Problem: at which biaxial strain in the (0001) plane does the volume per atom of WTeS (P-6m2) reach 20.66 Å³, within 0.07 Å³? We answer this with LDA calculations in Quantum ESPRESSO. Calculations are available only at the following settings: -2.4, -1.2, 0, +1.2 and +2.4 %.

At 0 %, the first result is 20.35 Å³. Physics tells us that stretching a crystal usually gives it more volume. With the current value too low, the search moves to +1.2 %, which gives 20.70 Å³. With this result inside the tolerance, the search ends after two runs. An interpolated estimate for exactly 20.66 Å³ is about +1.06 %.